Here the task is to find, among 9 crystals that contain tin, a crystal whose mean nearest-neighbour distance is 2.7503 Å, with a tolerance of 0.0400 Å. Each candidate is calculated separately with revPBE, running VASP.

The following table gives the mean atomic mass of the candidates, which is known beforehand.

| candidate | structure | mean atomic mass (u) |
|---|---|---|
| Ni3Sn | Fm-3m | 73.7 |
| GeSnO4 | P2_1/c | 42.6 |
| Cu2ZnSnS4 | I-4 | 54.9 |
| SnSiO4 | P2_1/c | 35.1 |
| TiSnC2 | R-3m | 47.6 |
| SnSiO4 | C2 | 35.1 |
| SnPbBiAs | R3m | 152.5 |
| Si2Ge3Sn | I-4m2 | 65.5 |
| SiGe2Sn3 | P3m1 | 88.2 |

Within crystals that contain tin, earlier results point to a trend: the mean atomic mass and the mean nearest-neighbour distance mostly increase together. I choose the next candidate with this in mind.

To begin, I calculate TiSnC2 and obtain a mean nearest-neighbour distance of 2.2705 Å.

That is too low, so I turn to a crystal with a higher mean atomic mass: SiGe2Sn3, at 88.2 u. It gives 2.6237 Å.

Too low, then. I move to SnPbBiAs, whose mean atomic mass is higher at 152.5 u, and get 2.9012 Å.

Let me sum up where the search stands after three runs. Judging by the results and the rule I followed, the mean atomic mass I need lies between 88.2 u and 152.5 u. No candidate left untried has a mean atomic mass in that window. The best I found was 2.6237 Å, for SiGe2Sn3.